### Matching a target formation energy within a set of crystals that contain copper

We want to find, among 12 crystals that contain copper, one with a formation energy of -1.43 eV/atom (within 0.05 eV/atom). Each candidate is calculated in turn using PBE in GPAW 26.7.0. Here is the mean nearest-neighbour distance for each candidate, taken from earlier calculations:

```json
[
  {"candidate": "Mg2GaCuS4", "structure": "I-42m", "mean nearest-neighbour distance (Å)": 2.37},
  {"candidate": "ZrCu2Hg", "structure": "Heusler", "mean nearest-neighbour distance (Å)": 2.78},
  {"candidate": "GaCuBSe4", "structure": "I-4", "mean nearest-neighbour distance (Å)": 2.19},
  {"candidate": "Cu2Pt3", "structure": "P-3m1", "mean nearest-neighbour distance (Å)": 2.52},
  {"candidate": "LaCu2Si2", "structure": "I4/mmm", "mean nearest-neighbour distance (Å)": 2.59},
  {"candidate": "Al4CoCu", "structure": "R-3m", "mean nearest-neighbour distance (Å)": 2.44},
  {"candidate": "Cu3AgPt", "structure": "Cm", "mean nearest-neighbour distance (Å)": 2.59},
  {"candidate": "MgZnGaCuS4", "structure": "I-4", "mean nearest-neighbour distance (Å)": 2.35},
  {"candidate": "AlCuPt", "structure": "Ima2", "mean nearest-neighbour distance (Å)": 2.47},
  {"candidate": "MgZn2CuO4", "structure": "P-42m", "mean nearest-neighbour distance (Å)": 1.99},
  {"candidate": "YCuS2", "structure": "I-42d", "mean nearest-neighbour distance (Å)": 2.43},
  {"candidate": "CuAuSn2", "structure": "C2/m", "mean nearest-neighbour distance (Å)": 2.73}
]
```

Earlier results show that, for crystals that contain copper, those with a larger mean nearest-neighbour distance mostly have a higher formation energy. The choice of candidates follows this.

1. The first candidate is YCuS2, with a formation energy of -1.22 eV/atom.
2. That is too high, so the next candidate should have a smaller mean nearest-neighbour distance: MgZnGaCuS4, with 2.35 Å. It gives -0.85 eV/atom.
3. MgZnGaCuS4 does not follow the rule of thumb: its result is further from the target. So other factors besides the mean nearest-neighbour distance play a role. Since the result is too high, I moved to a crystal with a smaller mean nearest-neighbour distance, namely GaCuBSe4 (2.19 Å), which gives -0.26 eV/atom.
4. With GaCuBSe4 the value went the wrong way, contrary to the expected trend. The mean nearest-neighbour distance clearly does not determine everything. Since the result is too high, I moved to a crystal with a smaller mean nearest-neighbour distance, namely MgZn2CuO4 (1.99 Å), which gives -1.40 eV/atom.

So this is the one, and the search ends after four runs.